**A search among crystals of space group P3m1 that contain sulfur for a given minimum direct gap**

The goal was to identify which of 11 crystals of space group P3m1 that contain sulfur has a minimum direct gap of 2.84 eV to within 0.06 eV. For this purpose, the minimum direct gap was calculated with HSE06 in the unnamed plane-wave code, one candidate after another. All calculations were performed on structures that had previously been relaxed with r2SCAN. For all candidates, the mean atomic mass is available in advance and is summarized below.

| candidate | mean atomic mass (u) |
|---|---|
| AgGaS2 | 60.4 |
| AlAgS2 | 49.7 |
| Cd3HgS4 | 83.3 |
| Cd6Te3Se2S | 103.9 |
| Zn6Te3Se2S | 80.4 |
| Zn6SeS5 | 52.6 |
| Zn3Cd3Se2S4 | 68.3 |
| HgGeS | 101.8 |
| Cd6SeS5 | 76.1 |
| CdZnS2 | 60.5 |
| Mg3Zn3Se2S4 | 46.3 |

Among crystals of space group P3m1 that contain sulfur, earlier results indicate that a higher mean atomic mass is mostly accompanied by a smaller minimum direct gap. This relation was used to select the next candidate. We began with HgGeS, for which the calculation yields 1.87 eV. This is below the target, so we turned to a crystal with a lower mean atomic mass, namely Zn3Cd3Se2S4 (68.3 u), which gives 2.22 eV. The value falls short of the target, and we therefore selected AlAgS2, whose mean atomic mass of 49.7 u is lower. Its calculation gives 2.94 eV. A straight line through the last two results puts the target at a mean atomic mass of about 52.3 u. Of those left, Zn6SeS5 comes nearest (52.6 u), and it gives 2.81 eV. This crystal is therefore the one sought, and the search ended after four runs.